**Tuning the in-plane stress of Ti2TeSe3 (P3m1) by biaxial strain in the (0001) plane**

This search finds the biaxial strain in the (0001) plane that brings the in-plane stress of Ti2TeSe3 (P3m1) to 0.808 GPa, with a tolerance of 0.100 GPa. All runs were done with LDA in CP2K 2026.2. Keep in mind that the calculations are available at -1, -0.5, +0.5 and +1 % and at no other settings.

Run 1 is at −0.5 % and yields −0.577 GPa. At this point the result is too low. It is known that more stretching needs more tensile stress. Following that, the next run uses +0.5 %, and the value there is 0.581 GPa.

The direction was right, but the step was too short. The next run, further on at +1 %, gives 1.157 GPa. The target of 0.808 GPa is bracketed by +0.5 % and +1 %, two neighbouring settings, and no available setting hits it within the tolerance. We report +0.5 % as the closest, at 0.581 GPa. Drawing a straight line between the two results gives a crossing at about +0.70 %.

For reference, every run is collected in the following table in the order it was carried out.

```json
[
  {"strain (%)": -0.5, "in-plane stress (GPa)": -0.577},
  {"strain (%)": 0.5, "in-plane stress (GPa)": 0.581},
  {"strain (%)": 1, "in-plane stress (GPa)": 1.157}
]
```